The minimum direct gap should be 2.55 eV, within 0.07 eV. Candidates: 10 crystals that contain indium, calculated in turn with HSE06+D3(BJ) in VASP. The crystal structures had been relaxed with r2SCAN+D3(BJ) before these calculations. Candidates with their known mean atomic mass:

```
candidate     structure  mean atomic mass (u)
GaIn3S4              Cm                 67.80
Zn2In2S5            R3m                 57.86
InSe               C2/m                 96.90
Mg2In2Te2Se3      P-3m1                 85.60
In5BiS9              Cm                 71.44
InTe                R3m                121.21
In5BiTe9             Cm                128.77
GaInS2           P6_3mc                 62.17
GaInS3           Cmc2_1                 56.14
In2TeSe           P-3m1                109.05
```

Earlier results for crystals that contain indium show that those with a higher mean atomic mass mostly have a smaller minimum direct gap. This guides the choice of the next candidate.

The first candidate is In5BiTe9. Its minimum direct gap comes out as 0.91 eV. Too low. In5BiS9, whose mean atomic mass is 71.44 u, is lower in mean atomic mass and gives 2.58 eV. The result is close enough to 2.55 eV, and the search ends with this crystal.